Among 13 crystals of four elements, I look for one with a bulk modulus of 66.4 GPa, allowing 2.0 GPa either way. Each candidate is calculated separately with PBE+D3(BJ) in VASP. The following table lists the mean nearest-neighbour distance for every candidate, as known from earlier calculations.

| candidate | structure | mean nearest-neighbour distance (Å) |
|---|---|---|
| ScAsTe2Se | R3m | 2.777 |
| WMoP2Cl2 | P-6m2 | 2.494 |
| PtSnSeS3 | Pm | 2.446 |
| LaYGeI2 | P2/m | 3.041 |
| GaBSbN | P-6m2 | 2.028 |
| Sb2S2IBr | Pmn2_1 | 2.682 |
| GeSnSe2S2 | P3m1 | 2.567 |
| CaMgHN | I4_1md | 2.198 |
| ZrHf2Se2S4 | C2/m | 2.563 |
| TaWSe3S | P3m1 | 2.523 |
| ZrHfI2N2 | R3m | 2.449 |
| GeSnSe2S2 | Pm | 2.528 |
| TiPtSe2S2 | P2/m | 2.456 |

Earlier results for crystals of four elements show that those with a larger mean nearest-neighbour distance mostly have a lower bulk modulus. I use this to guide my choice. I start with LaYGeI2, whose bulk modulus comes out as 26.2 GPa. Too low, so the next candidate should have a smaller mean nearest-neighbour distance. I pick PtSnSeS3, with 2.446 Å, which gives 44.4 GPa. Since the value is too low, I choose a crystal with a smaller mean nearest-neighbour distance, namely GaBSbN at 2.028 Å. Its result is 64.7 GPa. After three runs, GaBSbN gives 64.7 GPa and so meets the target.